For W2C (P-31m), we look for the biaxial strain in the (0001) plane that gives a volume per atom of 12.91 Å³ within 0.03 Å³, using r2SCAN calculations in VASP. The setup permits runs at -1.5, 0, +1.5 and +3 %. No intermediate or further settings enter the calculation.

Starting at 0 %, we find 12.52 Å³. The current value is too low. Since stretching a crystal usually gives it more volume, the search moves to +1.5 %, which gives 12.70 Å³. A linear estimate from the last two runs places the target near +3.3 %. We run at +3 %, the closest setting available, and obtain 12.90 Å³. The result meets the target of 12.91 Å³ within the tolerance, so the search stops here.